## Tuning the mean nearest-neighbour distance of Te (Pm-3m) by pressure

Using CP2K 2026.2 with PBEsol, we searched for the pressure that brought the mean nearest-neighbour distance of Te (Pm-3m) to 3.1486 Å, within a tolerance of 0.0030 Å. Only the settings 0, 1.5, 3 and 4.5 GPa were available for the calculations.

The search began at 4.5 GPa, which gave 3.1043 Å.
The value obtained so far was too low. Since pressure usually brings the atoms closer together, the search moved to 3 GPa, which gave 3.1252 Å.
A linear estimate from the last two runs placed the target near 1.3 GPa. The run at 1.5 GPa, the closest available setting, yielded 3.1482 Å.
With this value within the tolerance, the search ended.